The question is at which pressure the lattice parameter a of InNi2 (P6_3/mmc) reaches 4.25 Å, to within 0.01 Å. We answer it by calculation with MACE-MPA-0 in MACE. It is worth stating the constraint explicitly: the only settings available for runs are 0, 4, 8, 12 and 16 GPa.

At 0 GPa, the starting point, the result is 4.33 Å.

The value so far is too high. Since pressure usually shortens the lattice parameters, the next setting should lie on the side this indicates, and so we take 8 GPa, which gives 4.25 Å.

This result is within the tolerance, so the search is finished.